### Screening crystals that contain tin for a target band gap

One of 11 crystals that contain tin is wanted whose band gap is 3.535 eV within 0.200 eV. The band gap comes from HSE06 runs in VASP, one crystal per run. Structures were relaxed beforehand with LDA. For all candidates, the mean atomic mass is known in advance:

\begin{tabular}{lrr}
\hline
candidate & structure & mean atomic mass (u) \\
\hline
Sr2ZrSnO6 & Fm-3m & 48.12 \\
Si2Ge2SnC & P3m1 & 55.36 \\
SiSn & Imm2 & 73.40 \\
SiGeSn2O8 & Cmm2 & 38.84 \\
SiGeSn2O8 & Immm & 38.84 \\
ZrSnO4 & Cmmm & 45.66 \\
SiGeSn2Te8 & P-42m & 113.24 \\
Li8SnO6 & P6\_3cm & 18.01 \\
ZrTiSn2S2O4 & I4mm & 50.46 \\
Cs2Sn2Br3Cl3 & Cm & 84.93 \\
Ba6PtSnO2 & P4/mmm & 116.98 \\
\hline
\end{tabular}

Earlier results for crystals that contain tin show that those with a higher mean atomic mass mostly have a smaller band gap. This guides the choice of candidates.

The first candidate is SiGeSn2Te8, with a band gap of 0.000 eV. Too low, so next comes a crystal with a lower mean atomic mass: Si2Ge2SnC, at 55.36 u. It gives 0.157 eV. The value falls short of the target, so the next candidate has a lower mean atomic mass. Li8SnO6, at 18.01 u, gives 4.251 eV. Above the target. Next is SiGeSn2O8 (Cmm2), whose mean atomic mass is higher at 38.84 u, with a result of 3.586 eV. The crystal fits the target 3.535 eV. The search is finished.